**Biaxial strain in the (100) plane and the density of ZnCdBi4O12 (Pm)**

This search looked for the biaxial strain in the (100) plane that brought the density of ZnCdBi4O12 (Pm) to 7.53 g/cm³, within 0.01 g/cm³, using PBE calculations in VASP 6.6.1. Runs were possible only at -1.6, -0.8, 0, +0.8 and +1.6 %.

At 0 %, the first result was 7.68 g/cm³. The value so far was too high. Since stretching a crystal usually lowers its density, the next run used +1.6 %, which gave 7.53 g/cm³. Since this lay within the tolerance, the search was complete.